Among 9 crystals of the WC type that contain nitrogen, you look for a lattice parameter c of 2.6085 Å, with a tolerance of 0.0100 Å. The calculations run one by one in VASP with LAK.

The table below lists the mean atomic mass of every candidate, which is already known.

| candidate | mean atomic mass (u) |
|---|---|
| CrN | 33.00 |
| NbN | 53.46 |
| VN | 32.47 |
| WN | 98.92 |
| MoN | 54.98 |
| TaN | 97.48 |
| ZrN | 52.62 |
| InN | 64.41 |
| ScN | 29.48 |

Earlier results for crystals of the WC type that contain nitrogen show that a higher mean atomic mass mostly goes with a larger lattice parameter c. We use this to choose the next candidate.

First you compute TaN and get 2.9171 Å.

To bring the value down, you take CrN, with a lower mean atomic mass (33.00 u), and obtain 2.6095 Å.

That matches the target of 2.6085 Å, and the search ends after two runs.